**Search among crystals of three elements for a given formation energy**

This search covers 8 crystals of three elements, and the aim is a formation energy of −3.1457 eV/atom within 0.0200 eV/atom. Candidates are calculated one by one with PBE in GPAW.

Already known for all candidates, the mean atomic mass is listed below.

```
candidate,structure,mean atomic mass (u)
CoAg2Ru,Heusler,93.94
Cu2AsCl,P3m1,59.37
AlCu2Rh,P4/mmm,64.25
Hf2TiO6,Immm,55.65
InCu2Ag,F-43m,87.45
FeCoPt,I4mm,103.29
Hf3W4Si5,Cm,117.60
Mn3Zn2Ga,P4/mmm,60.88
```

Guiding the choice is a trend seen in earlier results for crystals of three elements, where a higher mean atomic mass mostly goes with a higher formation energy.

Starting with Cu2AsCl, the calculation gives −0.1067 eV/atom. Since the result is above the target, the next candidate has a lower mean atomic mass. The choice is Hf2TiO6 (55.65 u), which gives −3.1423 eV/atom. This crystal is the one the search was looking for, found after two runs.